Si3GeO8 (P3): adjusting biaxial strain in the (0001) plane to reach a chosen strain normal to the plane

Task for Si3GeO8 (P3): tune the biaxial strain in the (0001) plane until the strain normal to the plane hits −0.537 %, within 0.060 %. All runs use AM05 in SIESTA. The setup allows runs at -2.4, -1.2, +1.2 and +2.4 % and at no other settings.

The run at −1.2 % gives 0.368 %. So far the value is too high, and a crystal that is stretched in a plane usually gets thinner across it. This points to +2.4 % as the next setting. It gives −0.652 %. The target lies between the results at −1.2 % and +2.4 %, so we run next at +1.2 %, between them. It gives −0.339 %. The available settings offer no match. +1.2 % and +2.4 % are neighbours whose results enclose −0.537 %, and both miss it by more than the tolerance. The nearest is +2.4 %, which gives −0.652 %, and a straight line between the results crosses the target near +2.0 %.